Here the density of Ba2YCu3O8 (P4/mmm) should come out at 6.918 g/cm³, within 0.020 g/cm³. The unknown is the pressure. We search for it with r2SCAN runs in VASP 6.6.1. We can only run the calculations at 0, 2, 4 and 8 GPa.

At 0 GPa, the starting point, the value is 6.574 g/cm³. So far the value is too low. Since pressure raises the density, the search moves to 4 GPa. The result is 6.742 g/cm³.

A linear estimate from the last two points puts the target near 8.2 GPa. We run at 8 GPa, the closest setting on offer, and get 6.906 g/cm³. This meets the target of 6.918 g/cm³. We stop here.